The aim here is to find the strain along [11-20] under uniaxial stress at which the density of AlGa5N6 (P31m) reaches 5.43 g/cm³, within 0.01 g/cm³. This is done with calculations using PET-OMat-S in UPET. It should be kept in mind that runs are possible only at -2, -1, 0, +1 and +2 %.

Starting at 0 %, the calculated value is 5.50 g/cm³. At this stage the value is too high. Since stretching a crystal usually lowers its density, the search moved to +2 %, and the calculation there gave 5.44 g/cm³. With this value inside the tolerance, the search is finished.